**A search of crystals that contain oxygen for a given density**

Which of the 9 crystals that contain oxygen has a density of 6.61 g/cm³? A result within 0.20 g/cm³ is accepted, and the density is obtained for each candidate separately from PBEsol calculations in VASP.

The following table gives the known mean atomic mass of every candidate.

| candidate | structure | mean atomic mass (u) |
|---|---|---|
| IrRuO4 | Cmmm | 60 |
| Zn3In2GeO8 | Cm | 45 |
| CuH4Cl2O2 | C2/m | 19 |
| KNaLi6Pb2O8 | P1 | 36 |
| CaCo2O4 | Pnma | 32 |
| Sr2ZrHfO6 | I4/m | 54 |
| LiCu7O4 | P2/m | 43 |
| Mn2Cd2O7 | Fd-3m | 41 |
| Pb3SO2 | P-3m1 | 114 |

Earlier results for crystals that contain oxygen show that those with a higher mean atomic mass mostly have a higher density. This is used to guide the choice of the next candidate.

A first calculation is made for LiCu7O4, giving 5.70 g/cm³. As the result is too low, Sr2ZrHfO6 is taken next, its mean atomic mass of 54 u being higher. The calculation gives 6.61 g/cm³. This result is within the tolerance of the target, so the search among the crystals is complete.